Finding the biaxial strain in the (0001) plane that gives InSe (P6_3/mmc) a chosen density

The biaxial strain in the (0001) plane is varied for InSe (P6_3/mmc). The aim is a density of 5.51 g/cm³, with a tolerance of 0.01 g/cm³. VASP computes each run with PBE+D3(BJ). Only the following settings can be computed: -0.8, 0, +0.8 and +1.6 %.

The first run is at +1.6 %. It gives 5.34 g/cm³. The value so far is too low. We know that stretching a crystal usually lowers its density. The next setting is therefore 0 %. It gives 5.45 g/cm³.

A straight line through the last two runs reaches the target at about -0.87 %. The nearest available setting is -0.8 %. It gives 5.51 g/cm³. That lies within the tolerance. The search took three runs.